### Pressure as a route to a target lattice parameter a in Mg2CdAg (Heusler)

The pressure is varied until the lattice parameter a of Mg2CdAg (Heusler) comes to 6.4944 Å, within 0.0100 Å. The runs use PBEsol in VASP. The search is limited to the settings 0, 2, 4 and 8 GPa, since runs are possible there and nowhere else.

The first setting is 0 GPa, and it gives 6.7133 Å. The current result is too high, and pressure usually shortens the lattice parameters. The search therefore continues with 4 GPa, which gives 6.5889 Å. By a linear estimate from the last two runs, the target lies at about 7.0 GPa. The next run uses the nearest setting, 8 GPa, and gives 6.4907 Å. That meets the target within the tolerance, so the search finishes with three runs.